The goal is a volume per atom of 10.69 Å³ for GaAlN2 (P3m1), within 0.01 Å³. We vary the biaxial strain in the (10-10) plane and calculate each setting with LDA in SIESTA. Only 0, +0.5, +1 and +1.5 % are available as settings for the runs.

Starting at +0.5 %, we obtain 10.77 Å³. With the value too high, we turn to 0 %, because stretching a crystal usually gives it more volume. This run gives 10.69 Å³. That is within the tolerance, so no further runs are needed.